### Exercise: choosing among crystals of space group Cmmm by volume per atom

Which of these 14 crystals of space group Cmmm reaches a volume per atom of 13.1 Å³, within 0.9 Å³? Candidates are calculated singly with r2SCAN in VASP. The candidates, with their known mean atomic mass:

```json
[
  {"candidate": "La4PdO8", "mean atomic mass (u)": 60.8},
  {"candidate": "In3Au2Pd", "mean atomic mass (u)": 140.8},
  {"candidate": "ZrHfO4", "mean atomic mass (u)": 55.6},
  {"candidate": "Ba3Ni", "mean atomic mass (u)": 117.7},
  {"candidate": "MgSn2PbTe4", "mean atomic mass (u)": 122.4},
  {"candidate": "Sr3HfTi2O9", "mean atomic mass (u)": 45.4},
  {"candidate": "TaWMo4", "mean atomic mass (u)": 124.8},
  {"candidate": "Mn2AlB2", "mean atomic mass (u)": 31.7},
  {"candidate": "TiTa2NbO8", "mean atomic mass (u)": 52.6},
  {"candidate": "ZrSiO4", "mean atomic mass (u)": 30.6},
  {"candidate": "TiSiO4", "mean atomic mass (u)": 23.3},
  {"candidate": "HfSiO4", "mean atomic mass (u)": 45.1},
  {"candidate": "WMoO6", "mean atomic mass (u)": 47.0},
  {"candidate": "TaMo3", "mean atomic mass (u)": 117.2}
]
```

Earlier results for crystals of space group Cmmm show that a higher mean atomic mass mostly goes with a larger volume per atom. This guides the choice.

1. The first candidate is In3Au2Pd, with a volume per atom of 21.8 Å³.
2. Too high, so the next pick has a lower mean atomic mass: TaMo3, 117.2 u, giving 16.2 Å³.
3. To bring the value down, we choose a lower mean atomic mass. La4PdO8 has 60.8 u and gives 14.3 Å³.
4. Linear estimate from the last two results: a mean atomic mass of about 25.2 u. The closest remaining candidate is TiSiO4, at 23.3 u. It gives 9.1 Å³.
5. The last two results, on a straight line, meet the target at a mean atomic mass of about 52.1 u. Nearest among those left: TiTa2NbO8, 52.6 u, giving 11.5 Å³.
6. To bring the value up, we choose a higher mean atomic mass. ZrHfO4 has 55.6 u and gives 12.6 Å³.

This is the crystal sought, found after six runs.